The change in volume per atom is calculated with PBE+D3(BJ) in Quantum ESPRESSO 7.5 for one candidate at a time, until one of 11 point defects in crystals that contain indium gives -2.2 % within 0.4 %.

Values of distance to the site's neighbours already calculated for the candidates are collected in the following table.

| candidate | crystal structure | defect | mean distance to neighbours (Å) |
|---|---|---|---|
| GaIn3TeSe3 | P3m1 | 16.7% As | 2.6066 |
| Ga6In2Se5S3 | P3m1 | 16.7% Cd | 2.6235 |
| In2SeS | R3m | 14.3% Cl | 2.7087 |
| InSe | R3m | Zn-doped, cell of 28 atoms | 2.5145 |
| GaIn3Te4 | P3m1 | Pb-doped, cell of 32 atoms | 2.9857 |
| Ga3InTe4 | P3m1 | 25% P | 2.3980 |
| InSb3Te3Se3 | R3m | 16.7% Sn | 2.9311 |
| Ga3In3As5P | P3m1 | 20% C | 2.2602 |
| GaIn3Te2Se2 | P3m1 | P-doped, cell of 32 atoms | 2.4309 |
| Ga3InSe3S | P3m1 | I-doped, cell of 32 atoms | 2.7826 |
| In2BiF | P4/nmm | 25% Se | 2.9107 |

The choice is guided by a trend seen in earlier results for point defects in crystals that contain indium: the distance to the site's neighbours and the change in volume per atom mostly rise together. First, In2SeS with 14.3% Cl is calculated. Its change in volume per atom is 0.5 %. This is too high, so a crystal with a smaller distance to the site's neighbours is taken next: Zn-doped InSe, with 2.5145 Å. It gives -1.8 %. The crystal sought is thus identified after two runs.